Calculations with SevenNet-0 in SevenNet were performed for one candidate at a time, in order to identify among 14 crystals that contain tantalum one whose formation energy is −0.62 eV/atom, within 0.10 eV/atom.

Known values of mean atomic mass for the candidates are given in the table.

| candidate | mean atomic mass (u) |
|---|---|
| Ta3NbAl12 (Im-3m) | 60 |
| Sc2TaNbO8 (Pmmm) | 41 |
| TaNb2Ru3 (P4/mmm) | 112 |
| Ca2Ta2O7 (Fd-3m) | 50 |
| Y4TaNb2SbO16 (C2) | 46 |
| TaNbCN (P-6m2) | 75 |
| Ta3AlRu8 (R3m) | 115 |
| Ta2NbC3 (Amm2) | 82 |
| Ta2Si (I4/mcm) | 130 |
| TaNbH2O6 (R3) | 37 |
| TaInO4 (P2/c) | 60 |
| TaW6 (C2/m) | 183 |
| TaNbMo4 (F-43m) | 110 |
| Ta3Sn (P6_3/mmc) | 165 |

Earlier results for crystals that contain tantalum show that those with a higher mean atomic mass mostly have a higher formation energy. This relation was used to guide the choice of candidates.

1. The search was begun with TaW6, for which −0.12 eV/atom was obtained.
2. This result is too high, so a candidate with a lower mean atomic mass was taken next: Ta3Sn, with a mean atomic mass of 165 u. It gave 0.02 eV/atom.
3. For Ta3Sn, the value departed from the target, showing that the mean atomic mass is not all that matters. The search went on. As the value exceeded the target, Ta3AlRu8, whose mean atomic mass is lower at 115 u, was calculated next and gave −0.10 eV/atom.
4. A crystal with a lower mean atomic mass was needed after this high value, and Ta2NbC3, at 82 u, was calculated, giving −0.23 eV/atom.
5. The target having been exceeded, TaNbCN was chosen for its lower mean atomic mass of 75 u. Its calculation gave −0.58 eV/atom.

The search was accordingly concluded, this crystal being the one that was looked for.